The question is which of 12 crystals of the Cu3Au type has a shear modulus of 24.7 GPa, within 4.0 GPa. The shear modulus is calculated with PW91 in SIESTA 5.4.2, one candidate after the other. For each candidate, the mean nearest-neighbour distance is known from earlier calculations. The table shows these values.

| candidate | mean nearest-neighbour distance (Å) |
|---|---|
| NiCu3 | 2.534 |
| YIn3 | 3.291 |
| AgAu3 | 2.953 |
| TaCo3 | 2.567 |
| Cu3Pd | 2.622 |
| Pt3Pb | 2.935 |
| Cu3Pt | 2.635 |
| TaIr3 | 2.774 |
| ZnPt3 | 2.780 |
| Mn3Si | 2.543 |
| AgPt3 | 2.831 |
| Ni3Si | 2.479 |

The search relies on a rule for crystals of the Cu3Au type. From earlier results, those with a larger mean nearest-neighbour distance mostly show a lower shear modulus. First candidate: Ni3Si. Result: 113.9 GPa. Too high. We pick a candidate with a larger mean nearest-neighbour distance, AgPt3 (2.831 Å). The result is 57.3 GPa. By a straight line through the last two points, the target lies at a mean nearest-neighbour distance near 3.034 Å. We pick AgAu3, with 2.953 Å. It gives 23.1 GPa. This is the one that was looked for. The search stops after three runs.